Which of 9 crystals of space group P-4m2 has a band gap of 1.3 eV, within 0.1 eV? The band gap is calculated with rSCAN in VASP 6.6.1, one candidate at a time. The table below gives the mean nearest-neighbour distance of every candidate, taken from earlier calculations.

\begin{tabular}{lr}
\hline
candidate & mean nearest-neighbour distance (Å) \\
\hline
Zn2TeS & 2.445 \\
Ta2Fe2BiSb & 2.581 \\
SiC3 & 1.690 \\
CdPbP2 & 2.581 \\
Li2NbSe2 & 2.550 \\
AlBN2 & 1.692 \\
B2AsN & 1.781 \\
GaInP2 & 2.424 \\
Al2SbAs & 2.536 \\
\hline
\end{tabular}

Earlier results for crystals of space group P-4m2 show that those with a larger mean nearest-neighbour distance mostly have a smaller band gap. This guides the choice of the next candidate. First comes CdPbP2, with a band gap of 0.0 eV. The value lies below the target, so the next candidate needs a smaller mean nearest-neighbour distance. GaInP2, with 2.424 Å, gives 1.3 eV. This crystal meets the target, which ends the search after two runs.